## Finding the biaxial strain in the (001) plane that gives AlBN2 (P-4m2) the wanted elastic constant C13

The question for this entry: at which biaxial strain in the (001) plane does the elastic constant C13 of AlBN2 (P-4m2) reach 163.49 GPa, within 1.00 GPa? We answer it with PBEsol calculations in Quantum ESPRESSO. Calculations can be done at 0, +1.5, +3 and +4.5 %, and at no other setting.

We start at +4.5 % and get 154.71 GPa. With the first run at an end of the range and its value too low, there is just one side left to search. Next in line is +3 %, giving 160.25 GPa. A straight line through the last two runs reaches the target at about +2.1 %. The nearest setting we can use is +1.5 %, and it gives 166.03 GPa. The search ends without a match. The target of 163.49 GPa lies between the results for +1.5 % and +3 %, which are neighbouring settings, but neither result is within the tolerance. The closer one is +1.5 %, with 166.03 GPa. A straight line between the two results reaches the target at about +2.2 %.